At which pressure does HfTe2 (CdI2 type) reach a change in volume per atom of -14.09 %, within 0.50 %? This is determined by calculations with PBE+D3(BJ) in GPAW 26.7.0. Runs exist for 2, 4, 6 and 8 GPa only. Other settings are not covered.

Run 1: 4 GPa, result -8.52 %. Since the result exceeds the target and one run cannot show the trend, 2 GPa is tried next. Result: -4.91 %. A linear estimate based on the last two runs gives 7.1 GPa. The closest available setting is 8 GPa. It yields -13.93 %. That lies within the tolerance, so no further runs are made.

The runs described above are listed below in the order in which they were made.

```
pressure (GPa)	change in volume (%)
4	-8.52
2	-4.91
8	-13.93
```